## Finding the pressure that gives TiNbV2O8 (P2/m) the mean nearest-neighbour distance we want

Suppose we want the mean nearest-neighbour distance of TiNbV2O8 (P2/m) to be 1.913 Å, give or take 0.001 Å. What pressure is needed? Calculations with LDA, using SIESTA 5.4.2, will tell us. We are limited to a fixed set of settings here, namely 0, 2.5, 5 and 7.5 GPa, so no other values can be chosen.

A first run at 7.5 GPa returns 1.900 Å.

At the moment the value is too low. It helps to recall that pressure usually brings the atoms closer together. Following this, we choose 2.5 GPa, and the result is 1.913 Å. This is within the tolerance, so the search ends here.